Which of 10 crystals that contain scandium has a Young's modulus of 300.69 GPa, within 7.00 GPa? The Young's modulus is calculated for one candidate at a time with PET-OMat-S in UPET 0.3.1.

For each candidate, the volume per atom has already been calculated. The values are as follows.

```
candidate         volume per atom (Å³)
Sc2GeTe (I-42d)                 32.447
Sc3AlN4 (P-43m)                 13.603
ScZnSi (P-6m2)                  16.950
Y2ScN3 (Immm)                   13.693
ScAl2B5N8 (Cm)                   8.025
ScBO3 (R-3c)                    10.277
Sc2AlRu (P4/mmm)                17.850
ScRh (CsCl type)                16.884
Y2Sc2InN5 (R-3m)                13.085
ScAlO3 (R3c)                    10.036
```

The choice is guided by earlier results for crystals that contain scandium, in which a larger volume per atom is mostly accompanied by a lower Young's modulus.

ScAlO3 is taken first. Its Young's modulus is 246.94 GPa.

The result falls short of the target. The next candidate is therefore ScAl2B5N8, whose volume per atom is smaller at 8.025 Å³, and it yields 297.77 GPa.

The result falls within the tolerance of the target, so this is the crystal being sought.